The aim is to find the pressure giving SiC (zinc blende) a density of 3.224 g/cm³, accurate to 0.006 g/cm³. Each run is a PET-OMat-S calculation in UPET. We can run calculations at 0, 3, 6 and 9 GPa and at no other settings.

Starting at 0 GPa, the result is 3.178 g/cm³. As pressure raises the density, and the result so far is too low, 3 GPa is tried next. It yields 3.222 g/cm³. That is within the tolerance, and the search is complete.